For SiSnPbC (Cm), the lattice parameter b depends on pressure. Which value gives 3.224 Å, within 0.001 Å? PET-MAD-S 1.6 calculations in UPET 0.3.1 decide. We may pick from 0, 0.5, 1 and 1.5 GPa. No other setting can be run.

At 1.5 GPa, the first run gives 3.208 Å. We know that pressure usually shortens the lattice parameters. The current value is too low. This points to 0.5 GPa as the next setting. The result is 3.218 Å. Draw a straight line through the last two results. It hits the target at about -0.10 GPa. We run the nearest setting, 0 GPa, and get 3.224 Å. This is within the tolerance. The search ends.